The aim is to find the biaxial strain in the (0001) plane at which the mean nearest-neighbour distance of TiTa2NbC4 (R3m) reaches 2.220 Å, within 0.002 Å. This is determined with PET-MAD-S 1.6 calculations in UPET. Runs are available at -2, -1, 0, +1 and +2 % and at no intermediate or further settings.

The run at 0 % is the first and gives 2.209 Å. It is known that stretching a crystal usually moves its atoms apart. With the current value too low, this points to +2 % as the next setting. The run gave 2.228 Å. The straight line through the two most recent results crosses the target at about +1.2 %. At +1 %, the nearest setting available, the result is 2.219 Å. This is sufficiently close to the target of 2.220 Å, so the search ends after three runs.